## Screening crystals of four elements for a target elastic constant C33

We have 8 crystals of four elements and want the one whose elastic constant C33 is 247 GPa, give or take 8 GPa. Each candidate is calculated separately with PET-OMat-S in UPET 0.3.1. From earlier calculations we already know the volume per atom of each candidate:

| candidate | structure | volume per atom (Å³) |
|---|---|---|
| LaEuV2O8 | I-4m2 | 15.2 |
| AlGa2As2P | P3m1 | 22.7 |
| PtGeTeS | R3m | 20.7 |
| ZrTiRuN3 | P3m1 | 10.5 |
| Ca4Mn2Ga2O11 | P4/mmm | 11.7 |
| Ca3Ag3SbP2 | P-6 | 22.0 |
| K6InAuS4 | R-3 | 35.1 |
| Li2BeSnS4 | I-4 | 20.0 |

Among crystals of four elements, a larger volume per atom has mostly gone together with a lower elastic constant C33 in earlier results, and we can use that to pick candidates.

First up is ZrTiRuN3, with an elastic constant C33 of 264 GPa. That is too high, so the next candidate should have a larger volume per atom: LaEuV2O8, with 15.2 Å³. It gives 251 GPa. So this crystal is the one, found after two runs.